LaAlO3 (cubic perovskite): setting the band gap by strain along [110] under uniaxial stress

At what strain along [110] under uniaxial stress does the band gap of LaAlO3 (cubic perovskite) reach 3.42 eV, within 0.02 eV? Calculations with PBEsol in VASP answer this. Only a limited set of settings is available. It consists of 0, +1, +2 and +3 %.

At +2 %, the first run gives 3.21 eV. That is too low. One run does not show which way to go. So a second run follows at +3 %. It gives 3.10 eV. By a straight line through the last two points, the target lies at about +0.1 %. The run at 0 %, the nearest setting, gives 3.43 eV. That is close enough to 3.42 eV. The search stops after three runs.